At which biaxial strain in the (0001) plane does GaAlN2 (P3m1) attain a mean nearest-neighbour distance of 1.9035 Å, to within 0.0009 Å? This was determined from LDA calculations performed with SIESTA 5.4.2. Calculations are available only at the following settings: 0, +0.8, +1.6 and +2.4 %.

The first run, at 0 %, gives 1.8977 Å.

Because stretching a crystal usually moves its atoms apart, a value that is too low indicates on which side the target lies. The next run was therefore made at +0.8 % and yielded 1.9035 Å.

This lies within the tolerance of the target value, and the search therefore stops here.